This study seeks the thickness of a film with (111) faces that brings the mean nearest-neighbour distance of Ag (fcc) to 2.880 Å, within 0.002 Å, by means of EAM calculations with LAMMPS 22 Jul 2025. Runs could be performed exclusively at 4.7, 9.4, 14 and 18.7 Å, and no intermediate settings were considered.

At 9.4 Å, the first result is 2.866 Å. The result falls short of the target. As the direction of the dependence is not yet known, a further run at 14 Å is performed, yielding 2.875 Å. Moving further in the same direction, a run at 18.7 Å is performed, giving 2.879 Å. This value lies within the tolerance, and the search therefore ends after three runs.

All runs described above are collected in the table below, in chronological order.

```json
[
  {"thickness (Å)": 9.4, "mean nearest-neighbour distance (Å)": 2.866},
  {"thickness (Å)": 14, "mean nearest-neighbour distance (Å)": 2.875},
  {"thickness (Å)": 18.7, "mean nearest-neighbour distance (Å)": 2.879}
]
```